**Finding the biaxial strain in the (001) plane that gives BeIBr (Ima2) a chosen band gap**

For BeIBr (Ima2), I searched for the biaxial strain in the (001) plane that gives a band gap of 4.44 eV within 0.01 eV, using calculations with optB86b-vdW in VASP 6.6.1. For the geometry of each crystal I used structures relaxed earlier with r2SCAN+D3(BJ). My calculations are limited to the settings -3.6, -2.4, -1.2 and 0 %.

I started at 0 % and got 4.48 eV.

Since I had started at one end of the range and the result was too high, I could only move in one direction. I chose -1.2 % next, and it gave 4.43 eV. Since this lies within the tolerance, I took it as the final result and stopped.